We determine the biaxial strain in the (001) plane at which Ti4Al7Co (Imm2) has a density of 4.040 g/cm³. The tolerance is 0.010 g/cm³. Calculations use PBE as implemented in Quantum ESPRESSO. Calculations are available only at -4.5, -3, -1.5 and 0 %.

We begin with 0 %, which gives 3.957 g/cm³.

The result to date is too low. The next step follows from the fact that stretching a crystal usually lowers its density. Setting −1.5 % gives 4.036 g/cm³. It matches 4.040 g/cm³ within the tolerance. The search ends after two runs.